We are given 11 films that contain iron and need one with a net spin moment per atom of 1.82 μB, to within 0.07 μB. Candidates are calculated one by one using PBE in SIESTA 5.4.2. These values were computed on structures relaxed beforehand with PBEsol.

Here are the candidates together with their density of states near the Fermi level, taken from earlier calculations.

| candidate | crystal structure | film | DOS within 0.2 eV of the Fermi level (states/eV per atom) |
|---|---|---|---|
| FeCo(001) | Imma | 4.0 Å | 0.7 |
| CrFeTe2(10-10) | P-3m1 | 3.5 Å | 0.6 |
| FeNi(10-10) | R-3m | 3.6 Å | 1.2 |
| CsFe2SiAs(100) | I4mm | 5.5 Å | 0.4 |
| MnFe2(0001) | P-3m1 | 4.8 Å | 1.0 |
| FeNi3(100) | Pmmn | 8.0 Å | 1.0 |
| Mn2Fe3Ni5B10(010) | – | 7 Å, Mn at the surface | 0.5 |
| Fe2NiSi(110) | F-43m | 5.9 Å | 0.7 |
| FeCo3Si4(001) | – | 9 Å, Fe at the surface | 0.7 |
| TlFeNiS2(100) | I-4m2 | 5.5 Å | 0.5 |
| FeCo2Ge(110) | Heusler | 8.0 Å | 0.5 |

To guide the choice, we use a trend from earlier results for films that contain iron: those with a higher density of states near the Fermi level mostly have a larger net spin moment per atom. We begin with CsFe2SiAs(100) and obtain 0.80 μB. Too low, then. Next is Fe2NiSi(110), whose density of states near the Fermi level of 0.7 states/eV per atom is higher, and it yields 1.21 μB. As the value falls short of the target, the next candidate should have a higher density of states near the Fermi level. This is MnFe2(0001), at 1.0 states/eV per atom, which gives 1.50 μB. To bring the value up, the next candidate has a higher density of states near the Fermi level: FeNi(10-10) (1.2 states/eV per atom). It returns 1.82 μB. Here we have found the crystal in question, and no further run is needed.